Among 12 crystals of three elements, we look for a density of 6.1 g/cm³ within 0.3 g/cm³, computing each candidate with MACE-MPA-0 in MACE 0.3.16.

The following table gives the known mean atomic mass of each candidate:

```
candidate  structure  mean atomic mass (u)
ScGa3N4        P-6m2                 38.77
MgAs2O6     P4_2/mnm                 30.02
ZrTaC2          R-3m                 74.05
InPd2Sn       P4/mmm                111.59
Fe3Co2Ni7       P2/m                 58.02
Zn4CdO5          R3m                 45.39
Ti3AlCo4       Im-3m                 50.79
Zn2CdO3           R3                 48.53
MgCd7O8           Pm                 58.70
LaAu2Sn      Heusler                162.89
VW2N3           Immm                 76.77
Zr4As4C       I4/mmm                 75.18
```

Earlier results indicate that, among crystals of three elements, the density is mostly higher when the mean atomic mass is higher. We let this guide the search. Candidate one is Zn4CdO5, which yields 5.7 g/cm³. To raise the result, we pick Ti3AlCo4, whose mean atomic mass is higher at 50.79 u. The calculation gives 6.6 g/cm³. This is too high, so we take a crystal with a lower mean atomic mass next: Zn2CdO3, whose mean atomic mass is 48.53 u. It gives 5.8 g/cm³. The value meets the target of 6.1 g/cm³ within the tolerance, so this crystal is the one we want.